# Search for a target density among crystals of space group Pn-3m

Among 9 crystals of space group Pn-3m, one with a density of 5.352 g/cm³ within 0.200 g/cm³ is sought. Candidates are calculated one after another using r2SCAN in VASP.

The following table gives the known mean atomic mass of every candidate.

| candidate | mean atomic mass (u) |
|---|---|
| AlGa3Au2 | 105.02 |
| Hg3Sb2 | 169.06 |
| Hg3As2 | 150.32 |
| Zn3P2 | 51.62 |
| Mg3P2 | 26.97 |
| Hg3P2 | 132.74 |
| Cd3Sb2 | 116.15 |
| LiCu3O2 | 38.26 |
| Cu2O3 | 35.02 |

Earlier results for crystals of space group Pn-3m show that those with a higher mean atomic mass mostly have a higher density. This trend guides the choice of candidates. The initial calculation, for LiCu3O2, yields 6.046 g/cm³. A result above the target calls for a crystal with a lower mean atomic mass. The next candidate, Mg3P2 (26.97 u), gives 2.093 g/cm³. The last two results, taken on a straight line, point to a mean atomic mass of about 36.28 u. The closest remaining crystal, Cu2O3 with 35.02 u, gives 5.803 g/cm³. The search ended without a match. The results so far and the rule that guided the search place the wanted crystal at a mean atomic mass between 26.97 u and 35.02 u, but none of the untried candidates lies in that range. The closest result was that of Cu2O3, at 5.803 g/cm³.